# A target density among crystals that contain gallium

To find a density of 4.7 g/cm³ within 0.2 g/cm³ among 11 crystals that contain gallium, the candidates are calculated one by one with PBE in the unnamed code. The mean atomic mass of each candidate is already known and is listed below.

```
candidate                 mean atomic mass (u)
AlGaOs (I4mm)                            95.64
Ga3AsN2 (P-3m1)                          52.02
Ga2P (F-43m)                             56.81
Ga2As3 (R-3c)                            72.84
GaH (P6/mmm)                             35.37
YGaS3 (cubic perovskite)                 50.96
ScGa2AsP2 (P6/mmm)                       53.55
GaS5 (P4mm)                              38.34
GaB8 (Cmmm)                              17.36
GaP (I-4m2)                              50.35
CaGaI3 (P6_3/mmc)                        98.10
```

Among crystals that contain gallium, a higher mean atomic mass mostly goes with a higher density, according to earlier results. The search makes use of this. First, GaS5 is calculated, giving a density of 1.6 g/cm³. Because the result is too low, Ga2As3 is calculated next. Its mean atomic mass of 72.84 u is higher, and it yields 5.3 g/cm³. Because the result is too high, Ga2P is calculated next. Its mean atomic mass of 56.81 u is lower, and it yields 4.6 g/cm³. This crystal matches the target 4.7 g/cm³, so the search stops here after three runs.